It is to be determined at which biaxial strain in the (0001) plane the mean nearest-neighbour distance of Mn6PdRu (P-6m2) reaches 2.419 Å, within 0.001 Å. This is answered by calculations with PBEsol in Quantum ESPRESSO. Runs are restricted to the settings -0.75, 0, +0.75 and +1.5 %.

The initial setting is 0 %, for which the calculation gives 2.408 Å.

The next setting is +1.5 %, since the value so far is too low and stretching a crystal usually moves its atoms apart. The run with +1.5 % returns 2.419 Å. The target is thereby met within the tolerance, so no further runs are made.